**Identifying, among crystals of four elements, a crystal of given effective hole mass**

The aim is to identify, among 16 crystals of four elements, a crystal whose effective hole mass is 2.909 mₑ within 0.070 mₑ. Candidates are calculated sequentially with revPBE, using SIESTA. For each candidate, the minimum direct gap from earlier calculations is given in the following table.

| candidate | structure | minimum direct gap (eV) |
|---|---|---|
| Sr2HfSnN4 | C2/m | 0.9 |
| Li2NbVO6 | R3 | 2.7 |
| CaTi2PbO6 | Cmcm | 1.4 |
| YScInN3 | I4mm | 0.7 |
| CdSi2PbO7 | C2 | 0.9 |
| AlGaIn2O6 | R3 | 1.8 |
| CdSnSeS | Pmm2 | 1.2 |
| LuTa2AlO8 | P2 | 3.8 |
| BeCd2HgS4 | Pm | 1.2 |
| RbLiTa2O6 | Amm2 | 2.9 |
| YScAlN3 | I4mm | 0.6 |
| ScAlGa2N4 | P-42m | 2.7 |
| Zn3Cd2Te3Se2 | Cm | 0.8 |
| Ge2Sn2Te3Se | Cm | 0.6 |
| Al2Ga2SnO8 | C2/m | 2.3 |
| MgTiAl2O6 | R-3 | 3.3 |

The selection relies on a trend seen in earlier results for crystals of four elements: a larger minimum direct gap mostly accompanies a larger effective hole mass.

For the first candidate, CdSi2PbO7, the effective hole mass comes out as 1.899 mₑ. Since the value falls short of the target, the search moves to a larger minimum direct gap and takes Al2Ga2SnO8 (2.3 eV). Its result is 2.870 mₑ. The value is within the tolerance of the target, so this is the crystal that was looked for, and two runs were needed.